# Selection of crystals of space group Cm that contain sulfur with a given formation energy

This section looks for a formation energy of −0.3173 eV/atom, to within 0.0400 eV/atom, among 12 crystals of space group Cm that contain sulfur. The formation energy of each candidate is computed separately with LDA in CP2K.

The mean atomic mass of each candidate is already known and is listed below.

| candidate | mean atomic mass (u) |
|---|---|
| MgZn2CdS4 | 49.46 |
| Sn4Se3S5 | 72.67 |
| Cd3Hg2Te3S2 | 118.53 |
| BiSbS3 | 85.38 |
| MgZn2CdSe3S | 67.06 |
| Ti2SeS3 | 45.15 |
| Cd5PbSe3S3 | 91.86 |
| ScAl2InS6 | 40.61 |
| Zr2Se3S | 75.24 |
| ZnHg3Te2SeS | 129.17 |
| TiMoS4 | 45.34 |
| Zn4Se3S | 66.31 |

Since earlier results for crystals of space group Cm that contain sulfur mostly pair a higher mean atomic mass with a higher formation energy, the candidates are chosen accordingly.

A first calculation for Sn4Se3S5 gives −0.4175 eV/atom. This lies below the target. With its higher mean atomic mass of 75.24 u, Zr2Se3S is calculated next and gives −1.4863 eV/atom. The result for Zr2Se3S moved away from the target, against the rule of thumb, so the mean atomic mass is not all that counts. The search continues. Being below the target, this calls for a higher mean atomic mass. ZnHg3Te2SeS, at 129.17 u, gives −0.2580 eV/atom. Joining the last two results by a straight line gives about 126.57 u as the mean atomic mass for the target. Cd3Hg2Te3S2, with 118.53 u, is nearest among those left and gives −0.3409 eV/atom. With a result inside the tolerance, this is the crystal sought, found after four runs.